# Search over thickness of a film with (11-20) faces for the net spin moment per atom of CoNi (WC type)

Target: net spin moment per atom of 1.30 μB for CoNi (WC type), within 0.01 μB. Setting to vary: thickness of a film with (11-20) faces. Calculations with PBEsol in VASP. Settings are limited to 3.7, 4.9, 6.1 and 7.4 Å. Other values cannot be run.

First calculation at 4.9 Å gives 1.27 μB. Too low. One run does not show which way to go. Second run at 7.4 Å: 1.22 μB.

Wrong way. Tried the other side, at 3.7 Å: 1.30 μB. That is within the tolerance. We stop here.

Full list of runs, in sequence:

```
thickness (Å)  net moment per atom (μB)
4.9                                1.27
7.4                                1.22
3.7                                1.30
```